For GeSnO4 (Cmmm), I look for the strain along [010] under uniaxial stress at which the minimum optical phonon frequency comes to 177.58 cm⁻¹, within 2.00 cm⁻¹, using rigid-ion Morse in LAMMPS 22 Jul 2025. The available runs cover -3, -1.5, 0, +1.5 and +3 %, with nothing in between.

I start at -3 % and get 182.27 cm⁻¹.

The first run was made at an extreme of the available settings, and the value obtained was too high. Only the settings on one side therefore remain, and -1.5 % is taken next. It gives 174.76 cm⁻¹.

Although 177.58 cm⁻¹ falls between the results for the neighbouring settings -3 % and -1.5 %, neither of them comes within the tolerance, so the search ends without a match. Of the two, -1.5 % comes closest with 174.76 cm⁻¹, and interpolating linearly between them puts the target near -2.1 %.